We search 10 crystals that contain aluminium for one with a band gap of 4.3 eV to within 0.2 eV. Candidates are calculated one after another using PW91 in FLEUR. All structures used here were relaxed beforehand with PBE. For all candidates, the mean atomic mass is known in advance, as given in the following table.

```
candidate          mean atomic mass (u)
AlN (rock salt)                      20
Al3GaO6 (R3)                         25
Sc5Al2N7 (R-3m)                      27
AlInO3 (Imma)                        38
HfNbAlC (P-3m1)                      78
Al2AsP (P-4m2)                       40
AlFeCo2 (Heusler)                    50
La2Al8Ru (P4/mmm)                    54
Al4Ni3 (C2/m)                        41
AlSb (wurtzite)                      74
```

For crystals that contain aluminium, earlier results indicate that the band gap is mostly smaller when the mean atomic mass is higher. The search makes use of this. We start with AlSb, which gives 0.9 eV. The result lies below the target. Moving to a lower mean atomic mass, we calculate AlInO3 (mean atomic mass 38 u) and find 1.7 eV. The value falls short of the target, so we turn to a lower mean atomic mass and calculate AlN (20 u), which yields 4.4 eV. This crystal is therefore the one that was sought, and the search ends after three runs.